Which of 14 crystals of space group P4/mmm that contain oxygen has a maximum zone-centre phonon frequency without LO shift of 525 cm⁻¹, within 10 cm⁻¹? The maximum zone-centre phonon frequency without LO shift is calculated with SevenNet-l3i5 in SevenNet, one candidate at a time.

The bulk modulus of each candidate, taken from earlier calculations, is listed below.

| candidate | bulk modulus (GPa) |
|---|---|
| TiZn2SiO6 | 209.8 |
| BaSrIr2O6 | 167.5 |
| LiLaTi2O6 | 178.1 |
| CsLiTa2O6 | 182.8 |
| Sr2TaRuO6 | 172.0 |
| Ba2NbBiO6 | 105.7 |
| Ba3ZnP2O | 38.1 |
| Ba2YNbO6 | 128.4 |
| ZrGe2SnO6 | 166.2 |
| Sr2NbAsO6 | 124.2 |
| La3TiAl2O9 | 194.1 |
| Ba3ZrHf2O9 | 154.6 |
| BaZr2PbO6 | 149.2 |
| NaNb4O5F | 147.7 |

Previous results show that, for crystals of space group P4/mmm that contain oxygen, the bulk moduli and maximum zone-centre phonon frequencies without LO shift mostly rise together: a higher bulk modulus goes with a higher maximum zone-centre phonon frequency without LO shift. The choice was made accordingly.

First run, TiZn2SiO6: maximum zone-centre phonon frequency without LO shift 956 cm⁻¹. To bring the value down, Ba2NbBiO6 is calculated (bulk modulus 105.7 GPa, lower): 635 cm⁻¹. Too high. Next is Ba3ZnP2O, whose bulk modulus is lower (38.1 GPa). Result: 396 cm⁻¹. Closest result so far: 635 cm⁻¹, for Ba2NbBiO6. By the guiding rule and the computed values, the wanted bulk modulus should fall between 38.1 GPa and 105.7 GPa. No untried candidate is found there, so the search toward 525 cm⁻¹ is closed after three runs.